Aim: find among 15 crystals that contain magnesium one whose volume per atom is 12.018 Å³, within 0.700 Å³. Candidates are run one by one with PBEsol in GPAW 26.7.0.

Below, for each candidate, is its mean atomic mass, which is known beforehand.

| candidate | structure | mean atomic mass (u) |
|---|---|---|
| BaMgWMoO8 | I-4 | 47 |
| MgCd3Te2SeS | Pmm2 | 91 |
| MgSn2SeS2 | I4/mmm | 67 |
| MgNb2 | P6_3/mmc | 70 |
| MgZrInRu | F-43m | 83 |
| MgTe2 | R-3m | 93 |
| Sr2MgB2S6 | C2/m | 38 |
| MgZnO2 | Pc | 30 |
| MgCuAgSiSe4 | I-4 | 67 |
| Ca4Mg7Zn | Amm2 | 33 |
| Mg5HgS6 | P3m1 | 43 |
| Mg2In4SbAs | Cc | 88 |
| MgPbSb4O12 | P-31m | 51 |
| MgO | wurtzite | 20 |
| MgFeCuMo | P4mm | 60 |

Previous results suggest that, for crystals that contain magnesium, the volume per atom is mostly larger where the mean atomic mass is higher. Candidates are picked with this in mind.

1. We begin with MgFeCuMo. Its volume per atom is calculated as 13.943 Å³.
2. That is too high, so a crystal with a lower mean atomic mass is next: MgPbSb4O12, whose mean atomic mass is 51 u. It gives 13.085 Å³.
3. The last two results, joined by a straight line, point to a mean atomic mass of about 40 u. Running Sr2MgB2S6 (38 u), the nearest remaining, gives 20.530 Å³.
4. The result for Sr2MgB2S6 moved away from the target, against the rule of thumb, so mean atomic mass is not all that counts. The search goes on. As the result is above the target, the next candidate should have a lower mean atomic mass. MgZnO2, at 30 u, comes out at 11.853 Å³.

This is the crystal we were looking for, so the search stops here.